### Ru4Si3Ge (R3): density as a function of biaxial strain in the (0001) plane

The question is at which biaxial strain in the (0001) plane the density of Ru4Si3Ge (R3) reaches 8.63 g/cm³, within 0.03 g/cm³. Calculations with PBEsol in VASP answer it. Runs are available only at the following settings: -1.5, 0, +1.5 and +3 %.

Run one is at 0 %. It gives 8.82 g/cm³. It is known that stretching a crystal usually lowers its density. The value reached so far is too high. The next run therefore uses +3 %. Its result is 8.47 g/cm³. Drawing a straight line through the last two results gives about +1.6 %. The closest setting available is +1.5 %. It yields 8.64 g/cm³. The result matches the target of 8.63 g/cm³ within the tolerance. The search stops after three runs.